At which biaxial strain in the (0001) plane does the density of NbReSe2S2 (P-6m2) equal 7.59 g/cm³, within 0.05 g/cm³? PBE+D3(BJ) calculations in VASP are used to answer this. Runs are available at -3, -1.5, 0, +1.5 and +3 % and at no intermediate or further settings.

The run at 0 % is the first and gives 7.24 g/cm³. So far the result is too low. From physics, stretching a crystal usually lowers its density. Accordingly, -3 % was run next, and it gave 7.68 g/cm³. Since the target is between the values at -3 % and 0 %, -1.5 % is chosen next. The result is 7.45 g/cm³. Neither -3 % nor -1.5 % gives a result within the tolerance, although 7.59 g/cm³ lies between the two, and no setting lies between them. Of the two, -3 % is closer, with 7.68 g/cm³. A linear estimate puts the target at about -2.4 %.